The search covers 17 crystals of two elements, with a density of 3.18 g/cm³, within 0.30 g/cm³, as the aim. One candidate at a time is calculated with PBE+D3(BJ) in GPAW. Already known for each candidate is the mean atomic mass, listed as follows.

| candidate | structure | mean atomic mass (u) |
|---|---|---|
| PbI2 | P6_3mc | 154 |
| CdI2 | CdI2 type | 122 |
| VCl3 | R-3 | 39 |
| SnO | Pmn2_1 | 67 |
| AuSe3 | P4/mmm | 108 |
| PtAs2 | CdI2 type | 115 |
| PdS2 | CdI2 type | 57 |
| In2Se3 | R-3m | 93 |
| KBi2 | cubic Laves | 152 |
| HgS | P3_221 | 116 |
| TiBr2 | CdI2 type | 69 |
| WO2 | R3m | 72 |
| AgBr | rock salt | 94 |
| RhSe2 | Pa-3 | 87 |
| CdS | WC type | 72 |
| InSe | C2/m | 97 |
| SnCl4 | P2/c | 52 |

The choice is guided by earlier results for crystals of two elements, in which the density is mostly higher where the mean atomic mass is higher.

1. The calculation for PbI2, taken first, yields 6.09 g/cm³.
2. Since the result lies above the target, the next candidate should have a lower mean atomic mass. The choice is AuSe3 (108 u), giving 8.36 g/cm³.
3. Against expectation from the mean atomic mass, the result for AuSe3 lies further from the target. Further candidates follow. Since the result is too high, VCl3 is taken next, with its lower mean atomic mass of 39 u. It gives 2.99 g/cm³.

With this value inside the tolerance, the search is complete after three runs.